Which strain along [001] under uniaxial stress gives Ga2B3P5 (Imm2) a band gap of 0.172 eV? We accept results within 0.010 eV. The calculations use VASP with PBEsol. The choice is limited to -2.4, -1.2, 0 and +1.2 %. A run at a setting in between is not possible.

The first run, at 0 %, gives 0.279 eV.

Too high. With only one point, the direction is unclear. A run at +1.2 % gives 0.178 eV. This meets the target. The search is over after two runs.